In this example, the share of Se replaced by I is sought at which the distance to the site's neighbours of Pt2TeSe3 (P3m1) reaches 2.563 Å, within 0.010 Å. The question is answered by calculations with rev-vdW-DF2 in VASP 6.6.1. Runs are restricted to a fixed set of settings, namely 0, 3.7, 8.33 and 16.67 %.

At 16.67 %, the first run gives 2.798 Å. The first run was made at an end of the range, and the value obtained was too high. Only the settings on one side therefore remain, so 8.33 % is tried next. It gives 2.742 Å. The value has moved towards the target, but not far enough. So the setting is moved further in the same direction, to 3.7 %, where 2.733 Å is obtained. The target has not yet been reached, although the last step went the right way. A run further on, at 0 %, gives 2.563 Å. This is within the tolerance, so the search is complete.